Calculations with r2SCAN in the unnamed plane-wave code were run on one candidate at a time to find which of 11 films that contain silicon had a density of states near the Fermi level of 0.22 states/eV per atom, within 0.02 states/eV per atom.

The following values of mean nearest-neighbour distance, one per candidate, came from earlier calculations.

| candidate | crystal structure | film | mean nearest-neighbour distance (Å) |
|---|---|---|---|
| Si3C(11-20) | R3m | 9.9 Å | 1.994 |
| TiTaSi4(110) | – | 8 Å, Si at the surface | 2.506 |
| Ti2NiPtSi2(100) | Pmn2_1 | 7.4 Å | 2.390 |
| PdPtSiGe(010) | Pmc2_1 | 6.1 Å | 2.422 |
| Ba3Al2Si2(010) | – | 10 Å, Ba at the surface | 2.881 |
| TiSiGe(001) | P2/c | 9.0 Å | 2.523 |
| CoNiSi2(100) | P2_1 | 4.4 Å | 2.266 |
| Ni2SiGe(100) | P2_1 | 18.2 Å | 2.339 |
| W2MoSi6(001) | C2/m | 8.9 Å | 2.512 |
| ZrTiSi2(010) | Pmc2_1 | 5.1 Å | 2.513 |
| Y4Ni3Si(001) | – | 11 Å, Si at the surface | 2.599 |

Candidates were picked using a trend seen in earlier results for films that contain silicon, where those with a larger mean nearest-neighbour distance mostly showed a higher density of states near the Fermi level. The search began with W2MoSi6(001), whose density of states near the Fermi level came out as 0.41 states/eV per atom. The value was too high. The search moved to a smaller mean nearest-neighbour distance with Ni2SiGe(100) (2.339 Å), which gave 0.36 states/eV per atom. Since the last result exceeded the target, CoNiSi2(100) was tried next, as its mean nearest-neighbour distance of 2.266 Å was smaller. It gave 0.54 states/eV per atom. Against the rule of thumb, the value for CoNiSi2(100) lay further from the target, so mean nearest-neighbour distance was not all that counted. More candidates followed. To bring the value down toward the target, Si3C(11-20) was taken next for its smaller mean nearest-neighbour distance of 1.994 Å. The result was 0.21 states/eV per atom. The tolerance was met with this crystal, and the search ended.